Which of 11 crystals that contain zinc has a minimum direct gap of 4.6 eV, within 0.1 eV? To find out, we run HSE06 calculations in the unnamed plane-wave code, one candidate per run.

For every candidate, we already know the mean atomic mass, listed here:

| candidate | structure | mean atomic mass (u) |
|---|---|---|
| MgZn2Hg2Te5 | I-4m2 | 119.42 |
| ZnGa2CdCu2S6 | P1 | 53.06 |
| ZnGeSe3 | R-3 | 74.98 |
| LaZnPO | P4/nmm | 62.82 |
| Ba2ZnWO6 | Fm-3m | 61.99 |
| ZnAg2GeSe2S2 | Fmm2 | 71.98 |
| HfZnCu2Se4 | I-4 | 85.86 |
| ZnO2 | Pa-3 | 32.46 |
| Zn2HgS3 | P1 | 71.25 |
| SrZn2O3 | Cmmm | 44.40 |
| ZnGeP2 | I-42d | 49.99 |

Earlier results for crystals that contain zinc show that those with a higher mean atomic mass mostly have a smaller minimum direct gap, so we use that to choose.

The search opens with ZnGa2CdCu2S6, with a minimum direct gap of 1.6 eV. Below the target. Next is ZnO2, whose mean atomic mass is lower at 32.46 u, giving 4.6 eV. So this is the crystal we were looking for.